Here we go through 12 films that contain arsenic, calculating the ionisation energy of one at a time with LDA in Quantum ESPRESSO, until one reaches 5.692 eV within 0.030 eV. For each candidate the mean nearest-neighbour distance is already known from earlier calculations:

```
candidate           crystal structure                     film  mean nearest-neighbour distance (Å)
Al3In2As3P2(11-20)                R3m                    4.0 Å                                2.385
Al4InSbAs4(010)                  Imm2                    8.2 Å                                2.466
GaIn2As3(100)                   I-4m2                    4.2 Å                                2.482
GaInSbAs(11-20)                  P3m1                    4.3 Å                                2.484
Ga3SbAs2(10-10)                     –  10 Å, Sb at the surface                                2.443
GaAl3As4(11-20)                   R3m                    6.0 Å                                2.425
AlInSbAs(11-20)                  P3m1                    6.4 Å                                2.539
ZnSiAsP(11-20)                    R3m                    3.8 Å                                2.210
GaInAsN(11-20)                   P3m1                    3.5 Å                                2.052
LiAsO3(11-20)                     R-3                    7.2 Å                                1.807
AlAs(10-10)                         –  14 Å, As at the surface                                2.412
AlB3As2P2(11-20)                  R3m                    8.5 Å                                1.998
```

Earlier results for films that contain arsenic show that those with a larger mean nearest-neighbour distance mostly have a lower ionisation energy. This guides the choice of candidates.

The first candidate is AlInSbAs(11-20), and its ionisation energy comes out as 5.162 eV. We need a higher value, so we choose Al3In2As3P2(11-20) with its smaller mean nearest-neighbour distance of 2.385 Å. It gives 5.710 eV. The search ends here, since this crystal is the one sought.